Which of 9 single layers has an effective hole mass of 1.813 mₑ, within 0.020 mₑ? The effective hole mass is calculated for one candidate at a time with rev-vdW-DF2 in CP2K. The crystal structures had been relaxed beforehand with a different method, PBE+D3(BJ). The table below lists the band gap of each candidate, as known from earlier calculations.

```
candidate,band gap (eV)
WSeS,1.8
PtS2,1.8
Hf2TiS6,0.6
WMoTeSe3,1.3
ZrSeS,0.6
Zn2PI,1.1
Hf3Se2S4,0.9
W2MoSe3S3,1.7
ZrHf2Ti2S10,0.6
```

The choice is guided by a trend seen in earlier results for single layers. In these, the effective hole mass is mostly larger where the band gap is larger.

The search starts with ZrHf2Ti2S10. The result is 0.210 mₑ.

This is too low, so a crystal with a larger band gap comes next. It is PtS2, with a band gap of 1.8 eV, and it gives 1.808 mₑ.

With this result the target is met within the tolerance. This crystal is the answer, and the search took two runs.